I ask at which pressure the mean nearest-neighbour distance of IrO2 (rutile) reaches 1.952 Å, within 0.001 Å, and answer it with PET-MAD-S 1.6 calculations in UPET 0.3.1. The available settings are limited to 0, 1.5, 3 and 4.5 GPa. No other settings can be run.

I start at 3 GPa and obtain 1.947 Å. The value so far is too low. Since pressure usually brings the atoms closer together, I move to 0 GPa, which gives 1.956 Å. The linear estimate through the last two points is 1.3 GPa. Taking the nearest available setting, 1.5 GPa, I obtain 1.952 Å. This result lies close enough to 1.952 Å, and the search ends after three runs.